# Which of the silver-doped crystals meets a target gap between filled and empty levels

Which of 15 silver-doped crystals has a gap between filled and empty levels of 1.591 eV, within 0.100 eV? The gap between filled and empty levels is calculated with HSE06 in the unnamed code, one candidate at a time. Earlier calculations give the change in volume per atom of each candidate:

| candidate | crystal structure | defect | change in volume (%) |
|---|---|---|---|
| CdCu2SiS4 | Pmn2_1 | Ag-doped, cell of 32 atoms | -0.462 |
| CdCu2GeS4 | Pmn2_1 | Ag-doped, cell of 32 atoms | -0.613 |
| CdSnP2 | I-42d | Ag-doped, cell of 32 atoms | -0.746 |
| ZnTe | wurtzite | Ag-doped, cell of 36 atoms | 0.390 |
| InGaZnO4 | R3m | Ag-doped, cell of 28 atoms | -0.202 |
| LiTaO3 | R3c | Ag-doped, cell of 70 atoms | -0.426 |
| TiO2 | I4_1/amd | Ag-doped, cell of 30 atoms | 1.876 |
| Mg2PN3 | Cmc2_1 | Ag-doped, cell of 48 atoms | 0.890 |
| MgHgS2 | Cm | Ag-doped, cell of 32 atoms | 0.196 |
| MgSe | wurtzite | Ag-doped, cell of 48 atoms | 0.105 |
| SrTiO3 | I4/mcm | Ag-doped, cell of 40 atoms | 1.125 |
| MnNiHO3 | Cmc2_1 | Ag-doped, cell of 24 atoms | 2.167 |
| SrGa2Te4 | Cccm | Ag-doped, cell of 28 atoms | -1.710 |
| CuBS2 | I-42d | Ag-doped, cell of 40 atoms | 1.435 |
| InCuTe2 | I-42d | Ag-doped, cell of 32 atoms | 1.413 |

For silver-doped crystals, earlier results show change in volume per atom and gap between filled and empty levels mostly rising together. A larger change in volume per atom therefore points to a larger gap between filled and empty levels.

Candidate one is Ag-doped MgSe, at 0.688 eV. A larger change in volume per atom should raise the result, so Ag-doped SrTiO3 (1.125 %) follows and gives 0.000 eV. For Ag-doped SrTiO3, the result moved away from the target. The change in volume per atom is only a rough guide, and another candidate comes next. A larger change in volume per atom should raise the result, so Ag-doped MnNiHO3 (2.167 %) follows and gives 2.042 eV. The last two results, joined by a straight line, place the target at a change in volume per atom of about 1.937 %. Ag-doped TiO2, at 1.876 %, is nearest and gives 1.645 eV. The search ends here. This crystal meets the target of 1.591 eV.